Dependence of the volume per atom of Ag2Se (P2_12_12_1) on biaxial strain in the (001) plane

This section determines the biaxial strain in the (001) plane at which the volume per atom of Ag2Se (P2_12_12_1) reaches 20.089 Å³, within 0.007 Å³. The question is answered by calculations with r2SCAN in VASP. Results can be obtained at -1.5, -0.75, 0, +0.75 and +1.5 %, and at no other settings.

A first calculation is carried out at 0 % and returns 20.107 Å³.

It is known that stretching a crystal usually gives it more volume. As the value at this stage is too high, the search proceeds to -0.75 %, which gives 20.073 Å³. The settings -0.75 % and 0 % are adjacent among those available, and the target of 20.089 Å³ lies between their results, yet neither result falls within the tolerance. The closer of the two is -0.75 %, with 20.073 Å³. Linear interpolation between the two results places the target at about -0.40 %.